**Matching a required minimum direct gap within a set of crystals that contain rubidium**

Calculations with HSE06@PBE in GPAW are used to find which of 14 crystals that contain rubidium has a minimum direct gap of 5.29 eV, within 0.20 eV. They are made for one candidate at a time. The structures used here are not relaxed with the present method but had been relaxed earlier with r2SCAN.

The following table lists the known mean atomic mass of every candidate.

```
candidate    structure  mean atomic mass (u)
RbIn2AgBr8         P-1                 88.52
RbO           P6_3/mmc                 50.73
Rb4SiO4            P-1                 48.22
RbNaF2          P4/mmm                 36.61
Rb2SeBr6         Fm-3m                 81.04
RbBr         rock salt                 82.69
Rb2SnBr6         Fm-3m                 85.45
RbGeI3             R3m                107.76
RbPbBr3           Pnma                106.48
Rb3NbO8          I-42m                 39.78
CsRbPdBr5Cl       Imm2                 84.42
RbAgO           I4/mmm                 69.78
Rb2SnCl6         Fm-3m                 55.82
Rb2TeI6          Fm-3m                117.77
```

For crystals that contain rubidium, previous results indicate that the mean atomic mass and the minimum direct gap tend to move in opposite directions, those with a higher mean atomic mass mostly having a smaller minimum direct gap. We use this to pick candidates.

1. We begin with RbIn2AgBr8 and obtain 1.96 eV.
2. Since the value is too low, the next candidate is Rb3NbO8, with a lower mean atomic mass of 39.78 u. Its result is 5.35 eV.

At 5.35 eV, Rb3NbO8 meets the target of 5.29 eV, so the search is complete.